**Finding a crystal with a chosen ionisation energy among films that contain lead**

We want a crystal with an ionisation energy of 5.364 eV, give or take 0.050 eV, from a set of 12 films that contain lead. Each candidate gets its own LDA calculation in CP2K. The structures come from an earlier relaxation with PBE. From earlier calculations, we already know the band gap of every candidate. The table lists them.

| candidate | crystal structure | film | band gap (eV) |
|---|---|---|---|
| CdPbTeSe(11-20) | R3m | 4.4 Å | 1.951 |
| CaAl2SiPb(11-20) | P3m1 | 4.3 Å | 0.765 |
| Sn4PbSe5(100) | I4/mmm | 8.6 Å | 0.765 |
| PbSeO3(001) | P2_1/m | 6.4 Å | 3.567 |
| ZrTiPb2O6(010) | Amm2 | 8.0 Å | 2.410 |
| Pb2SeS(110) | P4mm | 12.3 Å | 1.071 |
| Si3PbC4(11-20) | P3m1 | 8.1 Å | 0.254 |
| MgPbSeS(11-20) | R3m | 8.1 Å | 1.726 |
| K2Pb2SbP(11-20) | P3m1 | 4.4 Å | 0.781 |
| TiSnPb2O6(010) | Amm2 | 12.0 Å | 1.921 |
| PbS(10-10) | P6_3mc | 10.7 Å | 0.639 |
| SnPb4Se5(11-20) | R-3m | 4.4 Å | 1.261 |

For films that contain lead, the band gap and the ionisation energy have mostly risen together in earlier results. So we pick candidates with that in mind.

First up is PbSeO3(001), with an ionisation energy of 6.153 eV. Since the result is too high, we turn to CdPbTeSe(11-20), which has a smaller band gap (1.951 eV). It gives 5.444 eV. The linear estimate is a band gap of about 1.769 eV. MgPbSeS(11-20), whose band gap is 1.726 eV, comes nearest and gives 5.366 eV. This crystal meets the target, and we stop.